Which of the 12 crystals that contain fluorine has a minimum direct gap of 2.74 eV, to within 0.20 eV? The minimum direct gap is calculated for one candidate at a time with MS2 in GPAW. The geometries used here were obtained from an earlier relaxation with PBEsol.

The table below gives the known mean atomic mass of every candidate.

```
candidate	structure	mean atomic mass (u)
KAlF4	Cmmm	23.68
Rb2ClF	P4/mmm	56.35
KF	rock salt	29.05
Li2ClF	P4/mmm	17.08
LiVF3	R-3	22.98
RbSbF6	R-3	40.15
Ag2ClF	P4/mmm	67.55
CsPbF3	cubic perovskite	79.42
NaIF2	R-3m	46.97
NaF	rock salt	20.99
KNa2ScF6	Fm-3m	24.40
NaInF4	R-3m	35.63
```

The choice of candidate is guided by earlier results for crystals that contain fluorine: in these, the mean atomic mass and minimum direct gap mostly move in opposite directions, so a higher mean atomic mass points to a smaller minimum direct gap. The calculation for NaF, the first candidate, yields a minimum direct gap of 6.66 eV. As the value exceeds the target, a crystal with a higher mean atomic mass is chosen next. This is Rb2ClF, at 56.35 u, and the result is 5.35 eV. Too high. The next choice is CsPbF3, whose mean atomic mass of 79.42 u is higher, and it yields 2.64 eV. That matches the target within the tolerance, and the search stops.